## On the share of K replaced by Ag required for a prescribed volume per atom of K2HN (R3m)

We determine the share of K replaced by Ag at which the volume per atom of K2HN (R3m) reaches 19.56 Å³ to within 0.40 Å³, using PBE calculations performed with the unnamed code. Runs could be performed exclusively at 0, 25, 50, 75 and 100 %, and no intermediate settings were considered.

A first calculation is made at 0 %, giving 21.57 Å³. A result that is too high at the outermost setting leaves only one direction open. The subsequent run therefore used 25 %, for which the value was 19.32 Å³.

This falls within the tolerance, and the search is accordingly concluded. The interpolated setting for exactly 19.56 Å³ is approximately 22.3 %.